Among 12 crystals that contain sulfur, one is sought with a density of 2.306 g/cm³, within 0.100 g/cm³. Since each density must be calculated with PBEsol in VASP 6.6.1, the candidates are taken one by one. The mean atomic mass is already known for each candidate and is listed below.

\begin{tabular}{lrr}
\hline
candidate & structure & mean atomic mass (u) \\
\hline
Fe3S4 & F-43m & 42.3 \\
AlCuS2 & R3m & 38.7 \\
Mg4CdS5 & P3m1 & 37.0 \\
Cs4H4SeS3O16 & P1 & 34.5 \\
InGeSbS4 & I-4m2 & 62.5 \\
RhMoS2O2 & Cmmm & 49.2 \\
MgCu2SeS2 & I-4m2 & 49.1 \\
Ge2Pb2TeSe2S & P4/mmm & 109.7 \\
Ge5Se4S & Immm & 71.1 \\
Cd4TeS3 & Pmm2 & 84.2 \\
Na2S3 & Cmc2\_1 & 28.4 \\
Zn4Be2Se3S3 & Cm & 51.1 \\
\hline
\end{tabular}

Since earlier results for crystals that contain sulfur show that a higher mean atomic mass mostly comes with a higher density, the candidates are chosen with this in mind.

Starting with Cd4TeS3, the density is found to be 5.198 g/cm³. This is too high, so a crystal with a lower mean atomic mass is chosen next: Cs4H4SeS3O16, with a mean atomic mass of 34.5 u. It gives 3.469 g/cm³. Since the value lies above the target, Na2S3 follows, with its lower mean atomic mass of 28.4 u. It yields 2.297 g/cm³. This agrees with the target of 2.306 g/cm³ within the tolerance, which identifies the crystal sought after three runs.